# Tuning the strain normal to the plane of IrMo3 (Pm-3n) by biaxial strain in the (110) plane

At which biaxial strain in the (110) plane does the strain normal to the plane of IrMo3 (Pm-3n) come to 1.48 %, to within 0.20 %? Calculations with r2SCAN in VASP are used to find out. Runs are limited to -1.5, -0.75, +0.75 and +1.5 %.

The search starts at -0.75 %, with a result of 0.77 %.

Given that the present value is too low and that a crystal that is stretched in a plane usually gets thinner across it, the appropriate next setting is -1.5 %. It gives 1.59 %.

The result is within the tolerance, so no further runs are needed. Total: two runs.

An interpolation between the runs places the exact value of 1.48 % near -1.399 %.